The minimum direct gap of In2SeS (R3m) is to be brought to 0.883 eV, within 0.020 eV. The required biaxial strain in the (0001) plane is found by runs with SCAN, done in GPAW. Before these calculations, the structures had been relaxed with PBE+D3(BJ). Only the settings -0.75, 0, +0.75 and +1.5 % are available for runs.

At 0 %, a first value of 0.752 eV is obtained. This result is too low. To find the direction, a second run is needed. At +1.5 %, it gives 0.471 eV. The target is placed at about −0.70 % by a straight line through the last two runs. The run at −0.75 %, the nearest setting, gives 0.892 eV. With this, the tolerance is met after three runs. No further runs are made.